# The density of Ni2SiGe (P2_1/m) as a function of biaxial strain in the (100) plane

To pin down the biaxial strain in the (100) plane at which Ni2SiGe (P2_1/m) had a density of 7.339 g/cm³, within 0.008 g/cm³, a series of PBEsol runs was made in Quantum ESPRESSO. Only a fixed set of settings was available for the simulations: -1.6, -0.8, 0, +0.8 and +1.6 %.

A first calculation at +0.8 % yielded 7.207 g/cm³.
With the current value too low, the search drew on a basic fact: stretching a crystal usually lowers its density. Following it, the next run was made at -0.8 % and gave 7.315 g/cm³.
Since the last step had not gone far enough, a run at -1.6 % followed. It gave 7.355 g/cm³.
The search ended without a match. Between -1.6 % and -0.8 %, adjacent in the list of settings, the result passed through 7.339 g/cm³, but neither run was close enough. The nearer result belonged to -1.6 %, at 7.355 g/cm³. Drawing a straight line between the two suggested the target would be reached at roughly -1.28 %.